A search among crystals of two elements for a given Debye temperature

Target: a Debye temperature of 745 K, within 20 K. Candidates: 10 crystals of two elements. Method: SevenNet-l3i5 in SevenNet 0.13.0, one candidate per run. For each candidate, the mean nearest-neighbour distance is known from earlier calculations. The values are as follows.

```
candidate,structure,mean nearest-neighbour distance (Å)
Ti3Ni2,P-3m1,2.54
TaAs,NiAs type,2.63
Ag3W,I4/mmm,2.89
GaN,rock salt,2.14
InPd,CsCl type,2.87
Sr3Ca5,I4/mmm,4.05
SiGe,P3m1,2.42
SnO2,P3_221,1.97
TiO2,rutile,1.96
Nb5Se4,I4/m,2.66
```

Among crystals of two elements, those with a larger mean nearest-neighbour distance mostly have a lower Debye temperature, according to earlier results. The search uses this trend. We start with InPd. It gives 110 K. Since this is too low, a crystal with a smaller mean nearest-neighbour distance is taken next: TiO2, with a mean nearest-neighbour distance of 1.96 Å, which gives 744 K. The result is close enough to 745 K, so this is the crystal looked for.